The biaxial strain in the (0001) plane that gives NbN (NiAs type) a chosen Fermi velocity

The question here is at which biaxial strain in the (0001) plane the Fermi velocity of NbN (NiAs type) reaches 4.761 ×10⁵ m/s, within 0.004 ×10⁵ m/s. It is answered with PBEsol calculations in VASP. For this question the available runs cover 0, +1, +2 and +3 % only.

Starting at 0 %, the calculation gives 4.713 ×10⁵ m/s. The opening run sat at the end of the available range and fell short of the target. Only one direction is left to try, so +2 % follows, with a result of 4.772 ×10⁵ m/s. The target lies between the results at 0 % and +2 %, so the next run is at +1 %, between the two, and gives 4.751 ×10⁵ m/s. Between the neighbouring settings +1 % and +2 % the result passes the target of 4.761 ×10⁵ m/s, but neither of them lands within the tolerance. The best available is +1 %, which gives 4.751 ×10⁵ m/s, and a straight line drawn between the two results meets the target at about +1.5 %.

The runs described above are listed in the table below in the order in which they were made.

```
strain (%),mean Fermi velocity (×10⁵ m/s)
0,4.713
2,4.772
1,4.751
```